Setting the lattice parameter a of TaB2 (P6/mmm): a search over share of Ta replaced by Mo

TaB2 (P6/mmm): the share of Ta replaced by Mo is sought at which the lattice parameter a equals 3.052 Å within 0.003 Å. Runs use PBEsol in Quantum ESPRESSO 7.5. Runs are available only at 0, 33.3, 66.7 and 100 %.

Run 1 at 0 % yields 3.085 Å.

Run one sat at the edge of the available settings and came out too high. With one side left to search, 66.7 % is next. Result: 3.052 Å. The target was 3.052 Å. This result is within tolerance, and the search stops here.